Finding a wanted ionisation energy within films that contain scandium

This search looked for an ionisation energy of 4.35 eV, within 0.20 eV, among 13 films that contain scandium. The ionisation energy was computed candidate by candidate with r2SCAN in the unnamed plane-wave code. For reference, the candidates' band gaps from earlier calculations were as follows.

\begin{tabular}{lrrr}
\hline
candidate & crystal structure & film & band gap (eV) \\
\hline
ScInCu2O4(11-20) & P-3m1 & 4.9 Å & 0.67 \\
ScInSe2(11-20) & R3m & 3.8 Å & 2.11 \\
YSc2N3(010) & C2/m & 14.8 Å & 0.47 \\
ScHfTaO6(100) & P4\_2nm & 7.2 Å & 3.86 \\
YScN2(010) & C2/m & 8.3 Å & 0.59 \\
ScInN2(110) & P4/mmm & 9.1 Å & 0.38 \\
ScGaN2(10-10) & R-3m & 4.5 Å & 0.23 \\
ScPO4(100) & I-4 & 11.4 Å & 3.37 \\
ScInO3(11-20) & R3c & 10.8 Å & 2.60 \\
Sc3Al2N5(100) & C2/m & 13.9 Å & 1.33 \\
ScTaO4(010) & P2/c & 17.0 Å & 4.54 \\
ScAl2InO6(001) & P2\_1/c & 5.1 Å & 2.89 \\
ScZnAlO4(11-20) & R3m & 4.8 Å & 3.43 \\
\hline
\end{tabular}

For films that contain scandium, earlier results indicated that the ionisation energy was mostly higher when the band gap was larger. Candidates were picked on that basis.

1. The search began with ScInN2(110), which gave 3.88 eV.
2. Too low. A larger band gap was sought, and ScInCu2O4(11-20), at 0.67 eV, gave 4.30 eV.

This crystal met the target, so the search stopped here.